### Finding the strain along [010] under uniaxial stress at which Mg2PN3 (Cmc2_1) reaches a wanted volume per atom

At which strain along [010] under uniaxial stress does the volume per atom of Mg2PN3 (Cmc2_1) reach 10.661 Å³, within 0.009 Å³? We answer this with HSE06 calculations in VASP. Runs can be performed at -2.4, -1.2, 0, +1.2 and +2.4 %, but not at any intermediate setting.

Starting at +2.4 %, we obtain 10.789 Å³.

Because stretching a crystal usually gives it more volume, a value that is too high points toward +1.2 %. That run gives 10.744 Å³.

Drawing a straight line through the latest two points puts the target near -1.0 %. At -1.2 %, the closest setting, the result is 10.658 Å³.

That result meets the target of 10.661 Å³ within the tolerance, and we stop after three runs.